Using SevenNet-l3i5 in SevenNet 0.13.0, the mean nearest-neighbour distance is calculated for candidates from 10 crystals of two elements in turn until one lies within 0.040 Å of 2.375 Å. The following table gives the known mean atomic mass of each candidate.

```json
[
  {"candidate": "MoP2 (C2/m)", "mean atomic mass (u)": 52.63},
  {"candidate": "ZrHf (R-3m)", "mean atomic mass (u)": 134.86},
  {"candidate": "PtSi (rock salt)", "mean atomic mass (u)": 111.58},
  {"candidate": "Ge3N4 (I-43d)", "mean atomic mass (u)": 39.13},
  {"candidate": "Al5Co2 (P6_3/mmc)", "mean atomic mass (u)": 36.11},
  {"candidate": "SiC (wurtzite)", "mean atomic mass (u)": 20.05},
  {"candidate": "Sc2Co (I4/mcm)", "mean atomic mass (u)": 49.62},
  {"candidate": "VAl (P4/mmm)", "mean atomic mass (u)": 38.96},
  {"candidate": "CrB (Cmcm)", "mean atomic mass (u)": 31.40},
  {"candidate": "MnAu2 (I4/mmm)", "mean atomic mass (u)": 149.63}
]
```

For crystals of two elements, earlier results link a higher mean atomic mass with a larger mean nearest-neighbour distance in most cases. Candidates are picked on that basis.

The search starts with ZrHf, which gives 3.190 Å. To bring the value down, Sc2Co is calculated next, with a lower mean atomic mass of 49.62 u. It yields 2.712 Å. The value exceeds the target, so the search moves to a lower mean atomic mass. SiC, at 20.05 u, gives 1.892 Å. Joining the two most recent results by a straight line indicates a mean atomic mass of about 37.47 u. Among those left, Al5Co2 (36.11 u) lies nearest and gives 2.385 Å. This crystal meets the target, which ends the search.